Notes on biaxial strain in the (0001) plane and the target density of NiPtTe2 (R3m)

Target: a density of 10.21 g/cm³ for NiPtTe2 (R3m), within 0.01 g/cm³. To get there, the biaxial strain in the (0001) plane is changed and each run is calculated in UPET with PET-OMAD-S. Calculations are limited to -1.6, -0.8, 0, +0.8 and +1.6 %.

The first setting tried is 0 %, which gives 10.11 g/cm³. Stretching a crystal usually lowers its density. With the value too low, that points to -0.8 % as the next setting. Result: 10.17 g/cm³. A straight line through the last two runs reaches the target at about -1.33 %. The nearest available setting is -1.6 %, which gives 10.21 g/cm³. Target reached, and the search ends after three runs.